For Sr2HfSnO6 (C2/m), the goal is a band gap of 5.590 eV within 0.020 eV, and HSE06@PBE calculations in GPAW are used to find the biaxial strain in the (001) plane that achieves it. The calculations start from structures that had already been relaxed with PBE. Only the settings -1, 0, +1 and +2 % were available for the calculations, and any answer must be drawn from them.

At +1 %, the initial run gives 5.448 eV. This is too low, and a single run does not show which way to go, so a second run is made at -1 %. It gives 5.728 eV.

A linear estimate from the last two runs points to about 0.0 %, so we run at 0 %, the closest available setting, and obtain 5.597 eV. This lies within the tolerance, so the search ends here.